Using rev-vdW-DF2 in VASP 6.6.1, we determine the strain along [001] under uniaxial stress at which SnSe (Cmcm) attains a volume per atom of 26.991 Å³, to within 0.020 Å³. We compute this quantity only at -1, 0, +1 and +2 %.

Starting at 0 %, we obtain a value of 26.782 Å³. With the current value too low, we turn to +1 %, because stretching a crystal usually gives it more volume. This run yields 26.897 Å³. Drawing a straight line through the two latest results places the target at about +1.8 %. At the nearest setting, +2 %, we find 26.999 Å³. This run satisfies the tolerance and completes the search.